Target: a density of 10.847 g/cm³ ± 0.020 g/cm³ for NbW2CN2 (P3m1). Parameter varied: pressure. Method: PET-OMat-S, UPET. Calculations can be carried out at the following settings only: 0, 2, 4 and 8 GPa.

The first run is made at 2 GPa and gives 10.940 g/cm³.

At this stage the result is too high, and pressure raises the density. Setting 0 GPa is therefore run next. It gives 10.852 g/cm³.

This is within the tolerance, and the search ends.